The aim was a birefringence of 0.0052 for MgSe (rock salt), within 0.0006, by adjusting the biaxial strain in the (111) plane. All runs were PBEsol calculations in VASP. I should mention that I'm limited to -1.2, 0, +1.2 and +2.4 %, and runs at any other setting aren't possible.

The first run, at +1.2 %, gave -0.0039.

Too low, then, though from one point there's no telling which way to go. I therefore did a second run at -1.2 %, which came out at 0.0050. That falls within the tolerance, so no further runs were needed.